**Finding the thickness of a film with (100) faces that gives HfO2 (P4_2/nmc) a target ionisation energy**

I look for the thickness of a film with (100) faces at which the ionisation energy of HfO2 (P4_2/nmc) comes to 6.13 eV, within 0.02 eV, using PBEsol in GPAW 26.7.0. The available settings are 3.6, 7.1, 10.7 and 14.2 Å, and I have no runs between them.

I start at 7.1 Å, which gives 5.80 eV. Too low so far. Since a single run does not fix the direction, I run at 14.2 Å as well and get 5.70 eV.

That moved away from the target, so the next run is at 3.6 Å, on the other side, with 6.12 eV. This falls within the tolerance, so I ended the search.